So, for SrCaTi2O6 (Pmm2), we're looking for the strain along [100] under uniaxial stress where the mean nearest-neighbour distance comes out at 2.0238 Å, within 0.0006 Å. Each run is a PBE calculation in Quantum ESPRESSO. The runs available to us cover 0, +0.75, +1.5 and +2.25 %, and nothing in between.

At 0 %, the first calculation comes out at 2.0146 Å.

With the value too low, and given that stretching a crystal usually moves its atoms apart, the next setting to try is +1.5 %. It gives 2.0234 Å. That is within the tolerance, so we stop.